**Tuning the density of FeCo (CsCl type) by biaxial strain in the (001) plane**

Which biaxial strain in the (001) plane gives FeCo (CsCl type) a density of 8.85 g/cm³? The tolerance is 0.01 g/cm³. Runs with PBEsol in VASP 6.6.1 settle this. Only the settings -3, -2, -1 and 0 % are available for runs.

A first calculation at -1 % yields 8.76 g/cm³.

It is known that stretching a crystal usually lowers its density. The value reached so far is too low. The next run therefore uses -3 %. Its result is 8.88 g/cm³.

The target lies between the results at -3 % and -1 %. The next run is at -2 %, between the two. It gives 8.83 g/cm³.

No available setting meets the target of 8.85 g/cm³. The two neighbouring settings -3 % and -2 % bracket it. Both results fall outside the tolerance. The nearest is -2 %, which gives 8.83 g/cm³. Linear interpolation puts the target near -2.4 %.

The runs are summarized below. The rows follow the sequence of calculations.

```
strain (%)  density (g/cm³)
-1                     8.76
-3                     8.88
-2                     8.83
```